Task: among 14 crystals that contain oxygen, find one with a band gap of 2.4 eV, within 0.2 eV. Each candidate is calculated in turn with r2SCAN+D3(BJ) in GPAW. Relaxation of the structures was done earlier, with HSE06.

Known values of the mean atomic mass for all candidates:

| candidate | structure | mean atomic mass (u) |
|---|---|---|
| SrCaO2 | R-3m | 39.92 |
| PNO | I2_12_12_1 | 20.33 |
| LaLuAl2O6 | P-3m1 | 46.38 |
| SiO2 | fluorite | 20.03 |
| Ge2Bi2O7 | Fd-3m | 61.38 |
| Ca2SiGeO6 | Fm-3m | 27.69 |
| Ba2BiSbO6 | R-3 | 70.14 |
| CaSiO3 | cubic perovskite | 23.23 |
| AsNO | I2_12_12_1 | 34.98 |
| SiO2 | I4_1/amd | 20.03 |
| SiO2 | C2/m | 20.03 |
| SbNO | I2_12_12_1 | 50.59 |
| SiO2 | rutile | 20.03 |
| CaGeO3 | cubic perovskite | 32.14 |

Earlier results for crystals that contain oxygen show that a higher mean atomic mass mostly goes with a smaller band gap. We use this to choose.

1. We begin with Ge2Bi2O7 and get 2.8 eV.
2. The value is too high. A higher mean atomic mass should help, so we try Ba2BiSbO6 (70.14 u). It gives 2.3 eV.

This is the crystal we were looking for.